The question is at which pressure the lattice parameter b of HC5SIO (P2_1/c) reaches 6.570 Å, within 0.005 Å. Calculations with r2SCAN+D3(BJ) in the unnamed plane-wave code answer it. The only settings that can be computed are 0, 1.5, 3, 4.5 and 6 GPa.

A first calculation at 4.5 GPa yields 6.545 Å. The last value was too low. It is known that pressure usually shortens the lattice parameters. We therefore try 3 GPa. With this setting the result is 6.569 Å. The result falls inside the tolerance. The search is complete.